Finding the biaxial strain in the (110) plane at which Al2Pt (antifluorite) reaches a chosen product of resistivity and mean free path

Here I looked for the biaxial strain in the (110) plane that gives Al2Pt (antifluorite) a product of resistivity and mean free path of 8.40 ×10⁻¹⁶ Ω m², allowing a deviation of 0.04 ×10⁻¹⁶ Ω m². All runs used PBEsol in GPAW 26.7.0. Keep in mind that we can only run the calculations at 0, +1.5, +3 and +4.5 %, so the answer has to be one of those settings.

At 0 %, the starting point, the result is 8.16 ×10⁻¹⁶ Ω m².

Starting at an extreme setting has a useful consequence here: the value was too low, so every remaining candidate lies on the same side. The next run used +3 % and returned 8.33 ×10⁻¹⁶ Ω m².

From the last two runs, a linear estimate gives about +4.2 %. Taking the nearest available setting, +4.5 %, the result is 8.51 ×10⁻¹⁶ Ω m².

Between +3 % and +4.5 % there is no setting left to try, and neither result is within the tolerance of the target. The target, 8.40 ×10⁻¹⁶ Ω m², lies between them. The nearest result is that of +3 %, 8.33 ×10⁻¹⁶ Ω m², and a linear interpolation puts the crossing at about +3.6 %.